Looking through molybdenum-doped crystals for a given substitution energy

The question is which of 9 molybdenum-doped crystals has a substitution energy of 2.96 eV, within 0.10 eV. I calculated the substitution energy for one candidate at a time, with PBE in Quantum ESPRESSO.

From earlier calculations we have the change in volume per atom for each candidate:

| candidate | crystal structure | defect | change in volume (%) |
|---|---|---|---|
| ZrTaC2 | P4/mmm | Mo-doped, −1.6% biaxial strain in the (001) plane, cell of 32 atoms | -0.158 |
| Al4W | I4/m | Mo-doped, cell of 25 atoms | -0.033 |
| TaNO | P2_1/c | Mo-doped, cell of 24 atoms | -0.537 |
| TaNb3N4 | P-6m2 | Mo-doped, cell of 32 atoms | -0.494 |
| WN | WC type | Mo-doped, cell of 36 atoms | -0.028 |
| Ti | hcp | Mo-doped, cell of 36 atoms | -0.365 |
| TaNbO5 | Pm | Mo-doped, cell of 28 atoms | -0.388 |
| ZrHf3N4 | Pm-3m | Mo-doped, cell of 32 atoms | -1.051 |
| Li2NbBiO6 | R3 | Mo-doped, cell of 40 atoms | 0.460 |

Among molybdenum-doped crystals, a larger change in volume per atom mostly goes with a lower substitution energy. That is what earlier results show. It guided my choice here. The search began with Mo-doped TaNb3N4. That gives 1.27 eV. The result is below the target. I moved to a crystal with a smaller change in volume per atom, Mo-doped ZrHf3N4 with -1.051 %. It comes out at 2.96 eV. That settles it, after two runs in total.